## Searching crystals that contain titanium for a target volume per atom

In this example we had 10 crystals that contain titanium and wanted to find one with a volume per atom of 13.350 Å³, within 0.300 Å³. We calculated the volume per atom with PET-OMat-S in UPET, one candidate at a time. To guide the search, we used the mean atomic mass, which was already known for all candidates. The table below gives it.

| candidate | structure | mean atomic mass (u) |
|---|---|---|
| Hf2TiCN2 | P-3m1 | 74.15 |
| TiTaPt2Si4 | P2/m | 91.41 |
| HfTiO4 | P2_12_12 | 48.39 |
| Ti2SiPb | Pmn2_1 | 82.75 |
| Ti2Ta2CN | Cmm2 | 80.61 |
| ZrTiO4 | P2_12_12 | 33.85 |
| SrLa2TiO6 | R32 | 50.93 |
| Zr3Ti2N5 | I4/mmm | 43.94 |
| TiTa2NbC4 | Cmmm | 68.84 |
| BaTiIr6Si4 | P6/mmm | 120.90 |

Among crystals that contain titanium, a higher mean atomic mass had mostly gone together with a larger volume per atom in earlier results. This pattern helped us decide which candidate to try.

As the first candidate we took Zr3Ti2N5. The result was 11.269 Å³.

Since the value was too low, the next candidate needed a higher mean atomic mass. We took TiTa2NbC4 (68.84 u), which gave 11.039 Å³.

Against the rule of thumb, TiTa2NbC4 took us further from the target. This showed that the mean atomic mass alone did not decide the result, and the search went on. Since the value was too low, the next candidate needed a higher mean atomic mass. We took TiTaPt2Si4 (91.41 u), which gave 15.250 Å³.

From a linear estimate through the last two points, the target lay near a mean atomic mass of 81.23 u. The nearest candidate left was Ti2Ta2CN, with 80.61 u. Its result was 13.335 Å³.

Ti2Ta2CN met the target with 13.335 Å³. This took four runs in total.